Using PBEsol in VASP, we calculate the effective electron mass of one candidate at a time, looking among 11 crystals of space group Cm for one that gives 0.08 mₑ within 0.02 mₑ.

Here is the minimum direct gap for each candidate, as found in earlier calculations.

```
candidate    minimum direct gap (eV)
Al3GaSe6                         1.2
Mg3Cd4Te6Se                      1.2
Cs6ZnSnS6                        2.0
Al2GaInSb4                       0.4
AlIn2As2P                        0.6
AlCdAgTe3                        0.5
Si2GeSn3N8                       1.1
Sc2AlBiO6                        2.2
Ba3HfAl2O8                       3.1
Mg5Te3Se2                        2.1
CsSrI3                           3.9
```

For crystals of space group Cm, earlier results suggest that a larger minimum direct gap usually goes with a larger effective electron mass. This helps us decide which candidate to try. The first candidate is Al2GaInSb4, and its effective electron mass comes out as 0.04 mₑ. We are below the target, so we go to AlCdAgTe3, whose minimum direct gap of 0.5 eV is larger. This gives 0.08 mₑ. This lies within the tolerance, so the search ends with this crystal.